We look for a crystal among 13 crystals of 5 elements whose effective electron mass is 0.336 mₑ, to within 0.010 mₑ. Each candidate is calculated in turn with PBEsol, using the unnamed code. Previous calculations have established the band gap of each candidate. These values are collected here.

| candidate | structure | band gap (eV) |
|---|---|---|
| KLaTaBiO6 | P4mm | 1.554 |
| BaSrCa2Sb2O | Imm2 | 0.621 |
| BaSrZn2S2O2 | Amm2 | 2.248 |
| Li4Zn2SiGeO8 | Pm | 3.462 |
| MgCdGeSnO6 | R3 | 1.599 |
| Zn3Al3SbAs2Se3 | Cm | 0.900 |
| Ag10P2S8I3Cl | Cm | 0.974 |
| CaCu2SnSe3S | Cm | 0.383 |
| MgZnSiGeP4 | I-4 | 1.213 |
| CaMgGaAgSe4 | I-4 | 1.345 |
| ZnBe2CdTe2Se2 | Cm | 1.325 |
| Zn2AlAgSO3 | Cm | 0.425 |
| Zn3Al3Sb2AsSe3 | Cm | 0.474 |

In earlier results for crystals of 5 elements, crystals with a larger band gap were mostly found to have a larger effective electron mass. This is taken into account when selecting the next candidate. For Zn3Al3Sb2AsSe3, the first crystal calculated, the result is 0.096 mₑ. This is too low, so a crystal with a larger band gap is next: MgCdGeSnO6, whose band gap is 1.599 eV. It gives 0.229 mₑ. From a linear estimate through the last two results, the target lies near a band gap of 2.504 eV. The closest remaining candidate is BaSrZn2S2O2, at 2.248 eV, which gives 0.422 mₑ. The search ends here without a match. Based on the results so far and the rule that guided the search, the wanted crystal should have a band gap between 1.599 eV and 2.248 eV, but none of the untried candidates falls in that range. The closest result came from BaSrZn2S2O2, at 0.422 mₑ.